The task is to locate the pressure for which the density of ScAl3 (Cu3Au type) equals 3.34 g/cm³, with a tolerance of 0.03 g/cm³. All runs use LDA in the unnamed code. Calculations are available only at -2, -1, 0, 0.9, 2.1, 4.5, 9, 15 and 30 GPa, so the question can be answered only for these settings.

The first run, at 0 GPa, gives 3.19 g/cm³.

Given that pressure raises the density, and that the present value is too low, the setting 2.1 GPa follows. Its result is 3.26 g/cm³.

According to a linear estimate from the last two runs, the target lies at about 4.50 GPa. A run at the nearest available setting, 4.5 GPa, gives 3.33 g/cm³.

This lies within the tolerance, and the search ends.